Calculations with PET-MAD-S 1.6 in UPET 0.3.1 locate the pressure that brings the volume per atom of HfWO5 (Pmn2_1) to 13.900 Å³, within 0.040 Å³. Values exist only at 0, 2.5, 5 and 10 GPa, with no intermediate settings.

The first run, at 0 GPa, gives 14.229 Å³. It is known that pressure lowers the volume per atom. As the value obtained so far is too high, 2.5 GPa is chosen next and yields 14.013 Å³. The last step went the right way but not far enough, so 5 GPa is next, giving 13.814 Å³. No available setting reaches the target of 13.900 Å³. The neighbouring settings 2.5 GPa and 5 GPa give results on either side of it, but neither lies within the tolerance. The closest is 5 GPa, with 13.814 Å³, and a straight line between the two results reaches the target at about 3.9 GPa.

A complete list of the runs, in the order made, follows.

```
pressure (GPa)  volume per atom (Å³)
0                             14.229
2.5                           14.013
5                             13.814
```